The strain along [0001] under uniaxial stress at which BaAlSiH (P3m1) reaches a chosen phonon-limited electron mobility at 300 K along the stress

Using PBEsol in Quantum ESPRESSO 7.5, we calculate the phonon-limited electron mobility at 300 K along the stress of BaAlSiH (P3m1) at several values of the strain along [0001] under uniaxial stress until it reaches 48.21 cm²/(V s), within 0.50 cm²/(V s). Mobilities combine HSE06 bands (VASP) with GGA electron–phonon couplings (Quantum ESPRESSO). Calculations are available only at -2.4, -1.6, -0.8 and 0 %, so the answer has to be chosen from among these settings.

Starting at 0 %, the result is 45.63 cm²/(V s).

We started at one end of the available settings, and the value there is too low. Only the settings on the opposite side can help, so the next run uses -1.6 % and yields 51.78 cm²/(V s).

The linear estimate from the last two runs is about -0.67 %, so the next run is at the nearest available setting, -0.8 %. It gives 48.37 cm²/(V s).

At -0.8 % we obtain 48.37 cm²/(V s), close enough to 48.21 cm²/(V s), so the search is complete after three runs.